Which pressure gives InCuBr4 (C2/m) a minimum direct gap of 0.235 eV, within 0.004 eV? Runs with PBE+D3 in CP2K 2026.2 settle the question. Relaxation of the crystal structures was done first, with PBE+D3(BJ). Calculations are available only at the following settings: 0, 0.5, 1, 1.5 and 2 GPa.

A first run is made at 0 GPa. It gives 0.222 eV.

Since the first run sat at the edge of the available settings and fell short, the next run uses 0.5 GPa from the remaining side. The result is 0.244 eV.

Between the adjacent settings 0 GPa and 0.5 GPa the result passes through 0.235 eV, but neither setting gives a value within the tolerance. The best available choice is 0.5 GPa, at 0.244 eV. The target would be reached at about 0.30 GPa on a straight line between the two results.